### Finding the pressure at which Al4As2PN (R3m) reaches a target volume per atom

For Al4As2PN (R3m), which pressure brings the volume per atom to 17.32 Å³? We accept a result within 0.08 Å³. Calculations are done with PBEsol, using VASP 6.6.1. Runs are possible only at 0, 3, 6 and 9 GPa.

We start at 0 GPa. The result is 18.92 Å³. We try 3 GPa next, because the value is too high and pressure lowers the volume per atom. The run gives 18.32 Å³. The linear estimate from the last two runs is about 8.0 GPa. We take 9 GPa, the closest available setting. The result is 17.35 Å³. The result lies within the tolerance, so the search is over.